Target: a volume per atom of 13.5 Å³, within 0.5 Å³. Candidates: 11 crystals that contain samarium. Each is calculated in turn with PBE, using VASP 6.6.1. Already known for every candidate is its mean atomic mass:

| candidate | structure | mean atomic mass (u) |
|---|---|---|
| Sm6CoNiSn | Immm | 126.5 |
| SmRuSi | P4/nmm | 93.2 |
| Sm3NiSi2 | Pnma | 94.3 |
| SmYFe6 | R3m | 71.8 |
| SmMn2Pd9 | R-3m | 101.5 |
| Sm2Co7B3 | P6/mmm | 62.1 |
| PrSmV4Ge4 | P4/mmm | 78.6 |
| SmNi4B4 | P4_2/n | 47.6 |
| Sm2CoSn3 | P6/mmm | 119.3 |
| Sm2Zn3Ni9 | C222 | 73.2 |
| Sm2Zn2Co15 | R-3m | 69.2 |

For crystals that contain samarium, a higher mean atomic mass has mostly gone with a larger volume per atom in earlier results, and the choice follows this.

1. SmNi4B4 is calculated first and gives 10.7 Å³.
2. The result is below the target. A higher mean atomic mass is needed, so Sm2Co7B3 (62.1 u) comes next and gives 11.9 Å³.
3. A linear estimate puts the target at a mean atomic mass of about 81.4 u. PrSmV4Ge4, at 78.6 u, is the nearest remaining candidate and gives 18.3 Å³.
4. By a straight line through the last two points, the target lies near a mean atomic mass of 66.2 u. Sm2Zn2Co15, with 69.2 u, comes closest and gives 13.1 Å³.

This is the crystal sought, and the search stops here after four runs.